# Screening crystals that contain sulfur for a target band gap

Out of 10 crystals that contain sulfur, I wanted one whose band gap came to 1.17 eV within 0.10 eV. I ran HSE03 calculations in VASP, one candidate after another. The crystal structures had been relaxed with r2SCAN before these calculations. The table below gives the known mean atomic mass of each candidate.

```
candidate     structure  mean atomic mass (u)
ZnS         zinc blende                 48.72
InAgTeS      I2_12_12_1                 95.59
ZrHfW2S8           C2/m                 74.49
PbS            P4_2/mmc                119.63
Cd5TeSe2S2        I-4m2                 91.17
Mg4TeSe2S            Cm                 51.85
Hg5TeSe2S2        I-4m2                135.26
BeSO4             F-43m                 17.51
Zn5TeSe2S2        I-4m2                 67.66
Ta2S5              Cmmm                 74.60
```

I relied on a trend seen in earlier results for crystals that contain sulfur: a higher mean atomic mass mostly came with a smaller band gap.

The search began with Hg5TeSe2S2, for which I got 0.00 eV.

Since the value was too low, I went for PbS, with a lower mean atomic mass of 119.63 u. It came out at 0.00 eV.

The result was below the target, so the next candidate needed a lower mean atomic mass. I chose Cd5TeSe2S2 (91.17 u), which gave 1.17 eV.

With this crystal inside the tolerance, the search was complete after three runs.